### Screening of crystals of space group P4/mmm that contain gold for a target Fermi velocity

The search concerned 10 crystals of space group P4/mmm that contain gold. A Fermi velocity of 3.88 ×10⁵ m/s, with a tolerance of 0.30 ×10⁵ m/s, was to be found, and the candidates were calculated one at a time at the PBEsol level with GPAW.

For all candidates, the mean atomic mass was known beforehand. The values are given below.

```
candidate  mean atomic mass (u)
GaAuRu2                  117.21
Ag3Au                    130.15
GaFe2Au                   94.60
VZn2Au                    94.67
Ag2AuSn                  132.85
TlAuAs2                  137.80
BaMnAu2                  146.55
InAuAs2                  115.41
Zn2CrAu                   94.93
V2CoAu                    89.45
```

Earlier results for crystals of space group P4/mmm that contain gold show that those with a higher mean atomic mass mostly have a higher Fermi velocity. This is used to guide the choice of candidates.

Ag3Au was calculated first, yielding a Fermi velocity of 11.66 ×10⁵ m/s. Since the last result was too high, a candidate with a lower mean atomic mass was taken. For V2CoAu (89.45 u), 2.37 ×10⁵ m/s was obtained. Drawing a straight line through the previous two results pointed to a mean atomic mass of about 96.07 u. Among those left, Zn2CrAu (94.93 u) was closest. Its result was 4.11 ×10⁵ m/s. Zn2CrAu gives 4.11 ×10⁵ m/s and thereby meets the target. The search was ended after three runs.